### HfTi7Si7Ge (Pm): the biaxial strain in the (001) plane required for a prescribed volume per atom

For HfTi7Si7Ge (Pm), we searched for the biaxial strain in the (001) plane yielding a volume per atom of 15.96 Å³ within 0.07 Å³, with each run calculated at the PET-OMat-S level in UPET. Runs can be carried out only at 0, +1.5, +3 and +4.5 %, with no intermediate settings.

At 0 %, the initial run returns 15.40 Å³.

So far the value is too low. It is known that stretching a crystal usually gives it more volume, and the search therefore continues with +3 %, for which we obtain 16.09 Å³.

Because the target lies between the values found at 0 % and +3 %, a run at +1.5 %, between these settings, followed and gave 15.74 Å³.

The search ends without a setting inside the tolerance. The neighbouring settings +1.5 % and +3 % give results on either side of 15.96 Å³, and of these, +3 % is the closer, with 16.09 Å³. Linear interpolation between the two gives about +2.4 % for the target.

All runs described above are summarised below, listed in the sequence in which they were performed.

```
strain (%)  volume per atom (Å³)
0                          15.40
3                          16.09
1.5                        15.74
```